At which pressure does the mean nearest-neighbour distance of Sr2ZrSnO6 (P4/mmm) reach 2.198 Å, within 0.002 Å? Calculations with PBEsol in VASP answer this. Runs could be performed at 0, 3, 6, 9 and 12 GPa and at no other settings.

The search begins at 0 GPa, which gives 2.212 Å. Here the value was too high, and pressure usually brings the atoms closer together. The next setting chosen on that basis was 6 GPa, giving 2.186 Å. Drawing a straight line through the last two results puts the target near 3.2 GPa, so the next run is at 3 GPa, the closest setting available. It gives 2.198 Å. That result is within the tolerance, and no further runs were needed.